Problem: find the share of Sn replaced by Ge for which the calculated effective hole mass of ScAuSn (half-Heusler) lies within 0.005 mₑ of 0.208 mₑ. Method: SCAN, in VASP 6.6.1. Only the following settings are available for runs: 0, 25, 50, 75 and 100 %.

Starting at 25 %, we find 0.283 mₑ.
The value is above the target. With only one run we do not yet know the direction, so we try 75 % and obtain 0.229 mₑ.
The linear estimate from the last two runs is about 94 %. The nearest setting we can use is 100 %, and it yields 0.205 mₑ.
That is within the tolerance, and the search is complete.